**Finding the pressure at which In12CuAg2Au (Pmm2) reaches a target mean nearest-neighbour distance**

Using UPET 0.3.1 with PET-MAD-S 1.6, the search determines the pressure at which the mean nearest-neighbour distance of In12CuAg2Au (Pmm2) equals 2.739 Å, within a tolerance of 0.001 Å. Runs are possible only at the following settings: 0, 0.5, 1 and 2 GPa.

The initial run is made at 0 GPa and returns 2.765 Å. It is known that pressure usually brings the atoms closer together. With the value so far too high, the workflow continues on the side this indicates and calculates 0.5 GPa, which yields 2.758 Å. Following a straight line through the previous two runs, the target should lie near 1.86 GPa. The nearest setting that can be used is 2 GPa, and it yields 2.739 Å. The value is close enough to the target, and the workflow ends the search at this point.